Density of Cd3Hg2Se5 (I-4m2) as a function of biaxial strain in the (110) plane

Search over biaxial strain in the (110) plane for Cd3Hg2Se5 (I-4m2). Goal: density = 6.931 g/cm³ within 0.010 g/cm³. Runs: Stillinger-Weber, LAMMPS. Runs are available only at -3.6, -2.4, -1.2 and 0 %.

Initial setting -1.2 %, result 6.838 g/cm³.

-2.4 % was chosen next because stretching a crystal usually lowers its density and the value so far is too low. It gives 6.926 g/cm³. That meets the tolerance. No further runs needed.